Which of the films that contain gallium has the wanted ionisation energy

Among 11 films that contain gallium, we look for an ionisation energy of 4.76 eV, within 0.05 eV. Calculations with r2SCAN in VASP test the candidates one after another.

Each candidate has a known band gap. These values come from earlier calculations and are listed below.

```
candidate        crystal structure    film  band gap (eV)
YGaIn2N4(010)                   Cm   8.9 Å           0.92
MgScGaO4(11-20)                R3m   4.9 Å           3.55
Al3Ga2P5(010)                   Cm   5.8 Å           0.74
GaInTe2(11-20)                R-3m   4.3 Å           0.80
GaAs(110)              zinc blende  10.2 Å           1.06
GaBN2(11-20)                  P3m1   7.2 Å           2.40
GaP(11-20)                wurtzite   7.7 Å           2.03
GaB2N3(100)                   Imm2   8.2 Å           2.56
AlGa5N6(10-10)                P31m   9.5 Å           2.42
Ga2InAs3(010)               Cmc2_1  10.6 Å           1.17
GaSb(10-10)               wurtzite   7.6 Å           0.74
```

For films that contain gallium, earlier results help. When the band gap is larger, the ionisation energy is mostly higher as well. The choice follows this trend.

The search begins with GaBN2(11-20). It gives 5.40 eV. Above target, so the search turns to a smaller band gap. Ga2InAs3(010) has 1.17 eV and gives 5.12 eV. That is too high. So a crystal with a smaller band gap comes next: GaSb(10-10), whose band gap is 0.74 eV. It gives 4.75 eV. Close enough. This is the crystal with a result near 4.76 eV, and no more candidates are needed.